# Adjusting pressure to reach a target lattice parameter a in Mo (bcc)

The aim is to find the pressure that brings the lattice parameter a of Mo (bcc) to 3.136 Å, within a tolerance of 0.002 Å. The calculations are carried out with MACE-MPA-0 in MACE. The accessible settings are limited to 0, 5, 10 and 15 GPa, and the answer is therefore confined to these values.

A first calculation was made at 0 GPa. It gave 3.151 Å. The present result is too high, and because pressure usually shortens the lattice parameters, the appropriate side of the range is clear. The next run, at 10 GPa, returned 3.120 Å. The last two results, joined by a straight line, indicate roughly 4.8 GPa. At 5 GPa, the closest setting, the result was 3.135 Å. The target is thus met within the tolerance, and the search concludes.